Calculations with r2SCAN+SOC in the unnamed code are used to find which of 8 crystals that contain oxygen has a density of 8.819 g/cm³ to within 0.200 g/cm³, treating one candidate at a time. Values of mean atomic mass, already available for each candidate, are as follows.

| candidate | mean atomic mass (u) |
|---|---|
| Li7NbO6 (R3) | 17.0 |
| Hf3GeO8 (P-4m2) | 61.3 |
| WPb3BrClO5 (Cmcm) | 91.0 |
| AlBiO3 (cubic perovskite) | 56.8 |
| NiPdO2 (R-3m) | 49.3 |
| Ba2HfPbO6 (P4/mmm) | 75.6 |
| TiO2 (P4_2/nmc) | 26.6 |
| Rh2WO6 (P4_2/mnm) | 54.0 |

Earlier results show a trend for crystals that contain oxygen: those with a higher mean atomic mass mostly have a higher density. Candidates are chosen with this in mind.

The first calculation concerns Hf3GeO8. Its density comes out at 9.381 g/cm³. To bring the result down, a candidate with a lower mean atomic mass is needed. The next calculation is for Rh2WO6, with a mean atomic mass of 54.0 u, and gives 8.310 g/cm³. From the last two results, a straight line gives a mean atomic mass of about 57.5 u as the estimate for the target. The candidate closest to it among those remaining is AlBiO3 (56.8 u), for which the calculation gives 8.866 g/cm³. This satisfies the tolerance, so the crystal is the one sought. The search required three runs in total.